Selecting from crystals that contain aluminium by minimum direct gap

Which of 11 crystals that contain aluminium has a minimum direct gap of 1.68 eV? A deviation of up to 0.07 eV is accepted. The minimum direct gap is computed with rSCAN in GPAW, for one crystal after another.

The table below gives the known formation energy of each candidate. The values are taken from earlier calculations.

| candidate | structure | formation energy (eV/atom) |
|---|---|---|
| SrAl2B2Se7 | R32 | -0.750 |
| GaAlP2 | P3m1 | -0.637 |
| AlGa5As6 | P3m1 | -0.491 |
| AlBPN | P3m1 | -0.881 |
| AlInCu2O4 | P-3m1 | -1.690 |
| AlAs | wurtzite | -0.641 |
| TaAlO4 | P-4m2 | -2.988 |
| ZrAl2PbO6 | I-42m | -2.807 |
| AlGaTe5 | I-4 | -0.354 |
| GaAlAs2 | P3m1 | -0.544 |
| AlN | WC type | -0.749 |

Earlier results cover crystals that contain aluminium. They show that a higher formation energy mostly comes with a smaller minimum direct gap. The workflow uses this to pick candidates.

The first calculation is for SrAl2B2Se7. The minimum direct gap is 2.28 eV. Since the value is too high, the next crystal needs a higher formation energy. AlGaTe5 has a formation energy of -0.354 eV/atom. Its calculated value is 1.72 eV. This crystal meets the tolerance. The search among candidates is complete.